Target: bulk modulus of 33.7 GPa, tolerance 2.0 GPa. Candidates: 11 crystals of three elements. Method: PET-OMat-S+D3(BJ). Program: UPET 0.3.1. Calculations are made one candidate at a time. For each candidate, the mean nearest-neighbour distance from earlier calculations is as follows.

| candidate | mean nearest-neighbour distance (Å) |
|---|---|
| Hg2SeS (Pmc2_1) | 2.594 |
| Cd5Te4Se (I-4) | 2.742 |
| Al5BiSb4 (R3m) | 2.671 |
| KBaI3 (Pnma) | 3.424 |
| Bi2SeS2 (Pm) | 2.797 |
| Ti3VO8 (Cm) | 1.848 |
| AgSi2P3 (Imm2) | 2.261 |
| Si2SeS3 (P-3m1) | 2.328 |
| GaIn3Sb4 (P-43m) | 2.740 |
| Ba6GeO8 (Fm-3m) | 2.390 |
| BiSb3Te6 (C2/m) | 3.022 |

Earlier results for crystals of three elements show that those with a larger mean nearest-neighbour distance mostly have a lower bulk modulus. This guides the choice of candidates. The search begins with Ti3VO8, which gives 175.3 GPa. Since the value exceeds the target, the search moves to a larger mean nearest-neighbour distance. BiSb3Te6, at 3.022 Å, gives 30.5 GPa. The value is too low. Cd5Te4Se, with its smaller mean nearest-neighbour distance of 2.742 Å, is calculated next and yields 41.5 GPa. The two most recent results, on a straight line, reach the target at a mean nearest-neighbour distance of approximately 2.941 Å. Calculated next: Bi2SeS2 (2.797 Å), with 32.6 GPa. This is the crystal that was looked for. No further candidates are examined.